At which share of Sr replaced by Ca does the Debye temperature of Sr2BrN (R-3m) reach 290.3 K, within 5.0 K? This is answered with PBEsol calculations in VASP. Runs are available only at 0, 25, 50, 75 and 100 %.

The first run, at 25 %, gives 308.4 K.

Since the value is too high and a single run gives no direction, the next run is at 0 %. Result: 291.1 K. This is within tolerance. The search ends.